## Adjusting share of Sr replaced by Ba to reach a target band gap for NaSrP (P-62m)

Which share of Sr replaced by Ba gives NaSrP (P-62m) a band gap of 0.9 eV, within 0.1 eV? Each run is a PBE calculation in FLEUR. Before the calculations, each structure was relaxed using PBEsol. Only the settings 0, 33.3, 66.7 and 100 % are open for runs.

Initial setting 33.3 % gives 1.3 eV. The value is above the target, and the direction is not yet known. Second run at 66.7 % gives 1.1 eV. Continuing in the same direction to 100 % gives 0.9 eV. That is near enough to 0.9 eV, so the search ends after three runs.

The table gives every run in the order it was carried out.

```
share replaced (%)  band gap (eV)
33.3                          1.3
66.7                          1.1
100                           0.9
```